**Dependence of the mean nearest-neighbour distance of TaN (WC type) on biaxial strain in the (0001) plane**

For TaN (WC type), the biaxial strain in the (0001) plane was sought at which the mean nearest-neighbour distance equalled 2.232 Å to within 0.001 Å. The mean nearest-neighbour distance was calculated with PBEsol using VASP 6.6.1. Runs were possible only at the following settings: 0, +0.5, +1 and +1.5 %.

The first run, at 0 %, gave 2.218 Å.

The current value was too low, and because stretching a crystal usually moves its atoms apart, the search turned to the side this implied. At +0.5 % the result was 2.222 Å.

A linear estimate put the target at approximately +1.75 %. The closest setting that could be used was +1.5 %, where the result was 2.232 Å.

This met the target of 2.232 Å within the tolerance, and no further runs were made.